Using the unnamed code with r2SCAN, I determine which of 12 indium-doped crystals has a change in volume per atom of 4.96 %, to within 0.20 %, by calculating one candidate after another.

Known values of the distance to the site's neighbours, from earlier calculations, for each candidate:

| candidate | crystal structure | defect | mean distance to neighbours (Å) |
|---|---|---|---|
| AlAg2BS4 | I-4 | In-doped, cell of 40 atoms | 2.44 |
| AlAu4 | R-3m | In-doped, cell of 35 atoms | 2.94 |
| Sc4GaPt3 | R-3m | In-doped, cell of 32 atoms | 3.06 |
| MgZn4O5 | R3m | In-doped, cell of 30 atoms | 2.10 |
| MgCd2Se3 | Cmc2_1 | In-doped, cell of 24 atoms | 2.72 |
| TiSnS4 | Imma | In-doped, cell of 36 atoms | 2.63 |
| Si3N4 | P31c | In-doped, cell of 28 atoms | 2.04 |
| MoSiSn | P3_212 | In-doped, cell of 27 atoms | 2.81 |
| Si4SnC5 | I-4m2 | In-doped, cell of 50 atoms | 2.17 |
| TiAl | P4/mmm | In-doped, cell of 32 atoms | 2.90 |
| Ga2HgS4 | I-4 | In-doped, cell of 35 atoms | 2.57 |
| BaLa2PdO5 | P4/mbm | In-doped, cell of 36 atoms | 2.05 |

Earlier results for indium-doped crystals show that those with a larger distance to the site's neighbours mostly have a smaller change in volume per atom. I use this to guide the choice of the next candidate.

I start with In-doped Sc4GaPt3. Its change in volume per atom comes out as 1.09 %. With the result below the target, I go to a smaller distance to the site's neighbours and calculate In-doped MgZn4O5 (2.10 Å). It gives 2.84 %. The value is below the target. I move to In-doped Si3N4, whose distance to the site's neighbours is smaller (2.04 Å), and obtain 4.94 %. With this crystal the target is met, and I end the search after three runs.